# Finding the biaxial strain in the (001) plane that gives SiGe (zinc blende) the wanted in-plane stress

For SiGe (zinc blende), I want to know at which biaxial strain in the (001) plane the in-plane stress equals 0.8 GPa to within 0.2 GPa. I run the unnamed code with LDA at a series of settings to find out. I can only run calculations at the following settings: -1, -0.5, +0.5 and +1 %.

My first calculation was at −1 %. The result is −1.6 GPa. The value so far was too low. Since more stretching needs more tensile stress, I moved to −0.5 %, on the side this points to, and obtained −0.8 GPa. From a straight line through the two most recent points, the target should be near +0.50 %. Running at +0.5 %, the closest available setting, gives 0.8 GPa. With that, the target of 0.8 GPa is met within the tolerance, after three runs in total.